Which of 12 films that contain germanium has an ionisation energy of 5.11 eV, within 0.10 eV? The ionisation energy is calculated with LDA in GPAW 26.7.0, one candidate at a time. Before these calculations, the structures had been relaxed with r2SCAN.

Earlier calculations give the following values of band gap for the candidates.

| candidate | crystal structure | film | band gap (eV) |
|---|---|---|---|
| Ge2Sb2Te5(010) | Cm | 12.0 Å | 0.498 |
| SiGe2(100) | C2/m | 17.8 Å, H-capped | 0.823 |
| Si2Ge(11-20) | P3m1 | 3.9 Å, H-capped | 2.156 |
| Si4GeSn(010) | Imm2 | 18.0 Å, H-capped | 0.404 |
| SiGeO4(001) | P-42_1m | 16.8 Å | 0.856 |
| ZrGeO4(001) | I4_1/a | 7.9 Å | 3.695 |
| AlGeP(11-20) | P3m1 | 3.9 Å | 1.109 |
| Si6GeC(010) | Cm | 3.7 Å | 0.681 |
| Al4GeO8(001) | C2/m | 15.2 Å | 2.089 |
| MgGeO2(001) | Pnma | 10.1 Å | 1.742 |
| GeO2(100) | rutile | 4.4 Å | 2.627 |
| Al2SiGeO7(010) | Cm | 3.9 Å | 1.025 |

To choose among the candidates, we use what earlier results show for films that contain germanium: a larger band gap mostly comes with a higher ionisation energy.

Candidate 1 is Si4GeSn(010). The calculation gives 4.11 eV.

The value falls short, so the next choice is AlGeP(11-20), with a larger band gap of 1.109 eV. It comes out at 5.33 eV.

The linear estimate from the last two results is a band gap of about 0.982 eV. The closest remaining candidate is Al2SiGeO7(010) (1.025 eV). It gives 5.85 eV.

For Al2SiGeO7(010) the value went the wrong way. This shows that band gap is only a rough guide, and the search continues. Since the value lies above the target, we take Si6GeC(010), whose band gap is smaller at 0.681 eV. Its result is 5.12 eV.

That matches the target 5.11 eV within the tolerance, and the search ends after four runs.